### Solution: choosing the strain along [001] under uniaxial stress that gives AlP (zinc blende) its wanted birefringence

The task is to find the strain along [001] under uniaxial stress at which AlP (zinc blende) has a birefringence of 0.0018, within 0.0030. The runs use PBEsol in VASP. The setting must be one of -1.5, 0, +1.5 and +3 %, as no other runs are possible.

The first run, at +3 %, gives 0.0380.

Result of the first run: too high, at an extreme setting. That leaves the settings on one side only. Next: +1.5 %, which gives 0.0190.

Drawing a straight line through the last two results puts the target at about +0.1 %, so 0 % is run next and gives 0.0000.

Since this lies within the tolerance of the target value, no further runs are needed.

Listed below, in order of execution, are the runs described so far.

```
strain (%)  birefringence, extraordinary less ordinary index
3                                                     0.0380
1.5                                                   0.0190
0                                                     0.0000
```